### Tuning the volume per atom of Ca6As2Br3Cl3 (Pmmm) by biaxial strain in the (001) plane

I wanted to know at which biaxial strain in the (001) plane the volume per atom of Ca6As2Br3Cl3 (Pmmm) reaches 26.3 Å³, within 0.1 Å³. I answered this with calculations using PET-OMat-S+D3(BJ) in UPET. Calculations are possible at -4.5, -3, -1.5 and 0 % only, and at no other setting.

The first run, at 0 %, gives 27.8 Å³. The current value is too high. From physics, stretching a crystal usually gives it more volume. The next setting is therefore -1.5 %, and there the value is 27.1 Å³.

Drawing a straight line through the last two points puts the target at about -3.2 %. At -3 %, the closest available setting, the result is 26.3 Å³. I accepted this value, since it lies within the tolerance, and made no further runs.